Finding the pressure that gives SnTe (rock salt) a chosen lattice parameter a

At which pressure does the lattice parameter a of SnTe (rock salt) reach 6.2584 Å, within 0.0100 Å? We answer this with calculations using PBE in GPAW. For this question, the set of allowed settings is fixed: 0, 1.5, 3 and 6 GPa.

Starting at 0 GPa, the calculation gives 6.3912 Å. The next run uses 3 GPa and gives 6.2561 Å. This choice follows from two facts: the value so far is too high, and pressure usually shortens the lattice parameters. The result meets the target of 6.2584 Å within the tolerance. The search stops here.